The search covers 11 crystals that contain barium. The goal is a band gap of 1.61 eV within 0.07 eV, calculated for each candidate in turn with optB88-vdW in CP2K 2026.2. Previous calculations supply the formation energy of all candidates, listed below.

| candidate | structure | formation energy (eV/atom) |
|---|---|---|
| Ba3SnS4 | Pm-3m | −1.917 |
| Ba3SrSb2 | Immm | −0.946 |
| Ba3SrBi2 | Immm | −0.864 |
| KBa3 | Fm-3m | 0.079 |
| Ba3SrBiSb | Imm2 | −0.904 |
| Ba3GeS4 | Pm-3m | −1.790 |
| BaTiS3 | P3m1 | −1.596 |
| Ba2Bi2Te5 | P-3m1 | −0.666 |
| Ba4Te3S | Pm-3m | −1.953 |
| BaGeCl4 | P4/nmm | −1.958 |
| BaZrS3 | P3m1 | −1.871 |

We pick candidates with a simple rule that holds for crystals that contain barium: a higher formation energy usually comes with a smaller band gap.

Ba3SrBiSb comes first, with a band gap of 0.00 eV. The value is too low. Next is Ba4Te3S, whose formation energy of −1.953 eV/atom is lower, and the result is 1.65 eV. Ba4Te3S yields 1.65 eV and meets the target. This takes two runs in total.